## Finding the pressure that gives Fe2CoNi3Pt2 (Pmmm) a chosen maximum atomic spin moment

We want the maximum atomic spin moment of Fe2CoNi3Pt2 (Pmmm) to come to 3.228 μB, within 0.004 μB, and ask which pressure achieves this. The answer comes from r2SCAN calculations in VASP. We can carry out runs at 0, 4, 8 and 16 GPa and at no other settings.

Starting at 0 GPa, we find 3.264 μB. An extreme setting was used first, and it produced a value above what we want. The search can only go one way from there. The next run, with 4 GPa, gives 3.241 μB. A straight line through the last two runs reaches the target at about 6.3 GPa. The nearest setting available is 8 GPa, which gives 3.219 μB. The target of 3.228 μB lies between the results for 4 GPa and 8 GPa, two neighbouring settings, but neither result is within the tolerance. The closer of the two is 8 GPa, with 3.219 μB. A straight line between the two results reaches the target at about 6.4 GPa.